## Screening crystals of space group R-3m that contain molybdenum for a prescribed transverse speed of sound

The question to be answered is which of 11 crystals of space group R-3m that contain molybdenum has a transverse speed of sound of 2.81 km/s, within 0.05 km/s. The transverse speed of sound is calculated for one candidate at a time with PET-OMat-S in UPET 0.3.1. The table below lists the volume per atom of the candidates, taken from earlier calculations.

\begin{tabular}{lr}
\hline
candidate & volume per atom (Å³) \\
\hline
MoSn3S8 & 24.3 \\
NbMoSi2 & 16.4 \\
Nb2CrMo3 & 16.5 \\
Nb6MoN7 & 10.9 \\
TiMoN2 & 9.8 \\
RuMoN2 & 9.8 \\
FeMo3 & 14.7 \\
Ru4Mo3 & 14.7 \\
Ta4MoC5 & 11.1 \\
VMoN2 & 9.5 \\
Nb2W3Mo3 & 16.5 \\
\hline
\end{tabular}

For crystals of space group R-3m that contain molybdenum, earlier results indicate that the transverse speed of sound is mostly lower where the volume per atom is larger. This trend is used in choosing the next candidate. For VMoN2, taken first, the transverse speed of sound comes out as 3.40 km/s. This is too high, so a crystal with a larger volume per atom is taken next: FeMo3, whose volume per atom is 14.7 Å³. It gives 2.78 km/s. This crystal is therefore the one sought, and the search is ended.